Locating the strain along [001] under uniaxial stress at which YSc2InN4 (P2/m) attains a given volume per atom

The task is to find the strain along [001] under uniaxial stress that brings the volume per atom of YSc2InN4 (P2/m) to 12.545 Å³ within 0.007 Å³. To this end, calculations were performed with r2SCAN in VASP. The available settings are limited to -1, -0.5, 0, +0.5 and +1 %, and calculations at intermediate values are not possible.

The initial run was made at −1 % and produced 12.511 Å³.

The value obtained so far is too low. Since stretching a crystal usually gives it more volume, the next run was made at 0 %, which gives 12.582 Å³.

On a straight-line estimate through the last two results, the target lies at about −0.52 %. The next run was therefore made at −0.5 %, the nearest possible setting, and gave 12.546 Å³.

The result is within the tolerance, so no further runs are required.